Our question: among 11 crystals that contain ruthenium, which one has a mean nearest-neighbour distance of 2.71 Å, to within 0.02 Å? Each candidate is calculated separately with revPBE in SIESTA. Each candidate's mean atomic mass is known in advance and appears in the table.

<table>
<tr><th>candidate</th><th>structure</th><th>mean atomic mass (u)</th></tr>
<tr><td>Al2Ru</td><td>P4/mmm</td><td>51.7</td></tr>
<tr><td>Al2Ru</td><td>P-3m1</td><td>51.7</td></tr>
<tr><td>Ni2PtRuSi4</td><td>Pm</td><td>65.7</td></tr>
<tr><td>GaRu</td><td>CsCl type</td><td>85.4</td></tr>
<tr><td>Sr2NbRuO6</td><td>I4/m</td><td>46.5</td></tr>
<tr><td>YAl2Ru3</td><td>P6/mmm</td><td>74.3</td></tr>
<tr><td>BaSrZrRuO6</td><td>F-43m</td><td>51.3</td></tr>
<tr><td>RhRu2</td><td>C2/c</td><td>101.7</td></tr>
<tr><td>Sr2ZrRuO6</td><td>I4/m</td><td>46.4</td></tr>
<tr><td>AlRuBi2O6</td><td>P4/mmm</td><td>64.2</td></tr>
<tr><td>TiTaRu2</td><td>Heusler</td><td>107.7</td></tr>
</table>

Earlier results for crystals that contain ruthenium show that those with a higher mean atomic mass mostly have a larger mean nearest-neighbour distance. We can use this to guide our choice.

To begin, we take BaSrZrRuO6, which gives 2.21 Å. The result is below the target. Following the rule of thumb, we move to a higher mean atomic mass and choose RhRu2 (101.7 u), which gives 2.67 Å. If the mean atomic mass and the result were linked by a straight line, the target would sit at about 106.1 u. We choose TiTaRu2, whose mean atomic mass of 107.7 u is closest, and get 2.72 Å. This lies within the tolerance, so the search ends with this crystal.